# Li2GaRh (F-43m): which biaxial strain in the (001) plane gave the in-plane stress we were after

We wanted to find the biaxial strain in the (001) plane at which Li2GaRh (F-43m) had an in-plane stress of -1.930 GPa, give or take 0.200 GPa. For that we ran N12 in VASP 6.6.1. Only the settings -2.4, -1.2, +1.2 and +2.4 % are admissible for the calculations.

We started at +2.4 % and got 2.418 GPa. Since more stretching needs more tensile stress, and our value was too high, we went to -1.2 % next. It came out at -1.133 GPa.

Going by a straight line through the two latest results, the target sat at roughly -2.0 %. The closest setting on offer was -2.4 %, which came out at -2.034 GPa. That was within the tolerance, so we stopped there.